To find which of 11 crystals that contain tellurium has a density of 6.527 g/cm³ within 0.090 g/cm³, I calculated the density for one candidate at a time with LDA in VASP.

The mean atomic mass is already known for every candidate, as listed below.

| candidate | mean atomic mass (u) |
|---|---|
| Sb4Te3S3 (Immm) | 96.6 |
| CrAgTeS (R3m) | 79.9 |
| Bi2Te2S (R-3m) | 141.0 |
| As4Te3S3 (Immm) | 77.9 |
| GaGeSbTe4 (I-4m2) | 110.6 |
| CdHgTeS (R3m) | 118.2 |
| Sn2TeSe (P4/mmm) | 111.0 |
| CaTe (rock salt) | 83.8 |
| W2TeS3 (P-6m2) | 98.6 |
| PtMoTe2S2 (P-6m2) | 101.7 |
| Ba2CaTeO6 (I4/m) | 53.8 |

For crystals that contain tellurium, previous results suggest that the mean atomic mass and the density tend to rise together. So a candidate with a higher mean atomic mass is likely to have a higher density as well.

For As4Te3S3, the first one tried, the density is 5.938 g/cm³.

We are below the target, so I chose Sb4Te3S3, which has a higher mean atomic mass (96.6 u). The calculation gives 6.263 g/cm³.

A straight line through the last two results puts the target at a mean atomic mass of about 111.8 u. Of the remaining candidates, Sn2TeSe comes nearest (111.0 u), and it gives 6.565 g/cm³.

So this crystal is the one, found after three runs.